Goal: find the strain along [001] under uniaxial stress at which the uniaxial stress of Al2InN3 (Cmc2_1) reaches −2.5 GPa, within 0.3 GPa. Calculated with r2SCAN in VASP. Settings are limited to -1.5, -0.75, +0.75 and +1.5 %. Other values cannot be run.

First run at −0.75 %: −1.8 GPa.

Value too high at this point. More stretching needs more tensile stress, so we try −1.5 % next. The run gives −3.5 GPa. There is no setting that works. −1.5 % gives a result on one side of −2.5 GPa, −0.75 % on the other. Both are outside the tolerance. We keep −0.75 %, with −1.8 GPa, as the closest. Between the two, a straight line reaches the target at about −1.06 %.